Which of the crystals of space group R3m has the band gap we want

Here we have 14 crystals of space group R3m, and we want the one whose band gap is 4.2 eV, give or take 0.2 eV. The band gap of each candidate gets calculated with WC in GPAW 26.7.0, one after the other. For the structures, we used ones already relaxed with PBEsol, a separate method from the one used here. The table gives the mean atomic mass for all the candidates, known beforehand.

| candidate | mean atomic mass (u) |
|---|---|
| CaZrO2F2 | 33.5 |
| LaYCO | 64.0 |
| Ga2AsP | 61.3 |
| Al2SbAs | 62.7 |
| NaBiTeSe | 109.6 |
| Tl3AsSe3 | 132.1 |
| Si3SnO8 | 27.6 |
| Li3AgPCl | 32.5 |
| BiSb | 165.4 |
| GaB3SbN3 | 33.2 |
| Ga2BiSb | 117.5 |
| TiSi3O8 | 21.7 |
| Ti3GeO8 | 28.7 |
| Ni4CuAgSn2 | 80.5 |

Here is what guides the choice: among crystals of space group R3m, a higher mean atomic mass mostly goes with a smaller band gap, going by earlier results.

The first candidate is Al2SbAs, and it gives 0.4 eV.

The result lies below the target. The next candidate therefore has a lower mean atomic mass, namely TiSi3O8 at 21.7 u, and gives 4.3 eV.

This is the crystal that meets 4.2 eV, and we stop.